## Adjusting biaxial strain in the (0001) plane to reach a given band gap in WMoS4 (P-6m2)

This search finds the biaxial strain in the (0001) plane for which WMoS4 (P-6m2) reaches a band gap of 0.780 eV, with a tolerance of 0.006 eV. Runs use PBE+D3(BJ) in the unnamed code. Permitted settings for the runs are 0, +0.5, +1 and +1.5 %. Intermediate values are not available.

The first run, at 0 %, gives 0.806 eV. The first run already used a setting at the end of the range, and its value came out too high. That leaves only the settings on one side of it, so the next run uses +0.5 %. It gives 0.799 eV.

From a straight line through the last two points, the target lies near +1.86 %. At +1.5 %, the nearest setting, the result is 0.674 eV. The runs at +0.5 % and +1.5 % bracket the target. At +1 %, between them, the result is 0.769 eV. Look at +0.5 % and +1 %. No other setting lies between them. The target of 0.780 eV falls between their results. But both results miss the tolerance. So the search ends with +1 % as the closest, at 0.769 eV. Drawing a straight line between the two results gives about +0.82 %.